## Al2Mo (I4_1/amd): adjusting pressure to obtain a required volume per atom

The aim is to find the pressure at which Al2Mo (I4_1/amd) attains a volume per atom of 14.7 Å³ (tolerance 0.1 Å³). Calculations with SevenNet-l3i5 in SevenNet are used to answer this. The admissible settings are limited to 0, 2, 4 and 6 GPa.

Starting at 0 GPa, the value obtained is 15.3 Å³. At this stage the result is too high. It is known that pressure lowers the volume per atom. The search therefore moves to 4 GPa, where the value is 14.9 Å³.

A linear estimate from the last two results places the target near 6.0 GPa. At 6 GPa, the closest setting available, the value is 14.7 Å³. This meets the target within the tolerance. The search concludes after three runs.